A crystal with a given ionisation energy among films with (010) faces

Among 11 films with (010) faces, we look for one with an ionisation energy of 6.051 eV, to within 0.100 eV. Candidates are calculated one after another with PBE in Quantum ESPRESSO. Table: band gap for each candidate, taken from earlier calculations.

```json
[
  {"candidate": "GaInAsP(010)", "crystal structure": "Pmc2_1", "film": "21.5 Å", "band gap (eV)": 0.57},
  {"candidate": "HfO2(010)", "crystal structure": "Pca2_1", "film": "5.0 Å", "band gap (eV)": 3.52},
  {"candidate": "MgTi2O5(010)", "crystal structure": "Cmcm", "film": "9.8 Å", "band gap (eV)": 2.51},
  {"candidate": "Cd3TeSeS(010)", "crystal structure": "Imm2", "film": "4.4 Å", "band gap (eV)": 1.62},
  {"candidate": "Zn3HgS4(010)", "crystal structure": "Cm", "film": "7.9 Å", "band gap (eV)": 1.90},
  {"candidate": "Sc2GaN3(010)", "crystal structure": "Immm", "film": "9.0 Å", "band gap (eV)": 0.99},
  {"candidate": "LiPbIO(010)", "crystal structure": "C2/m", "film": "6.1 Å", "band gap (eV)": 2.84},
  {"candidate": "AlGa2N3(010)", "crystal structure": "Imm2", "film": "9.5 Å", "band gap (eV)": 1.97},
  {"candidate": "TeO2(010)", "crystal structure": "P2_12_12_1", "film": "10.2 Å", "band gap (eV)": 2.87},
  {"candidate": "GeSnN2(010)", "crystal structure": "Ima2", "film": "11.7 Å", "band gap (eV)": 0.68},
  {"candidate": "ZnHg2Te3(010)", "crystal structure": "Imm2", "film": "13.8 Å", "band gap (eV)": 0.52}
]
```

Among films with (010) faces, a larger band gap mostly goes with a higher ionisation energy, as earlier results show. The search uses this to pick candidates. First comes ZnHg2Te3(010), whose ionisation energy is 4.990 eV. The result is too low. With a larger band gap of 1.90 eV, Zn3HgS4(010) is next and gives 6.055 eV. This crystal is the one sought, and the search ends.